I search for the share of Se replaced by S that gives MnPSe3 (single layer) a mean nearest-neighbour distance of 2.32 Å, within 0.01 Å. The runs use PBEsol in CP2K 2026.2. I can run the calculations at 0, 16.7, 66.7, 83.3 and 100 % and at no other settings.

The first run, at 83.3 %, gives 2.16 Å. The value is too low. With only one run I cannot tell the direction, so I try 66.7 % next and get 2.18 Å.

Since the last step goes the right way without getting there, I try 0 %, further on, and get 2.32 Å. This meets the target 2.32 Å within the tolerance, so no further runs are needed.